# Choosing the pressure at which GeTe (R3m) attains a required volume per atom

We want the pressure at which GeTe (R3m) has a volume per atom of 27.9 Å³, within 0.1 Å³. To find it, runs are made with r2SCAN in VASP. A run may be requested at 0, 0.5, 1 and 2 GPa, but not at any other setting.

We begin at 2 GPa, which gives 26.4 Å³. The value so far is too low. Since pressure lowers the volume per atom, the next setting to try is 1 GPa, which gives 27.1 Å³. A straight line through the last two runs reaches the target at about -0.14 GPa. The nearest available setting is 0 GPa, which gives 27.9 Å³. This is within the tolerance of the target, and the search is complete.